# A search over biaxial strain in the (0001) plane for a chosen minimum direct gap of BeO (wurtzite)

The aim was to find the biaxial strain in the (0001) plane at which the minimum direct gap of BeO (wurtzite) reached 9.577 eV, within 0.020 eV. This was done with HSE06@PBE calculations in GPAW 26.7.0. Relaxation of the crystal structures had been carried out beforehand with PBEsol. Runs could be performed only at -1.5, -1, -0.5 and 0 %.

The search began at -1 %, which gave 9.695 eV. The value lay above the target, but one run did not indicate the direction of change. A second run at -1.5 % gave 9.756 eV. Drawing a straight line through the last two results placed the target near -0.03 %. The closest setting available was 0 %, and it gave 9.522 eV. A linear estimate from the last two runs put the target at about -0.35 %, so the next run was made at the nearest available setting, -0.5 %. It gave 9.630 eV. No setting met the tolerance. The neighbouring settings -0.5 % and 0 % bracketed the target of 9.577 eV, and the nearer result came from -0.5 %, at 9.630 eV. Linear interpolation between them placed the target at about -0.25 %.

Each run described above appears in the table below, ordered by when it was made.

| strain (%) | minimum direct gap (eV) |
|---|---|
| -1 | 9.695 |
| -1.5 | 9.756 |
| 0 | 9.522 |
| -0.5 | 9.630 |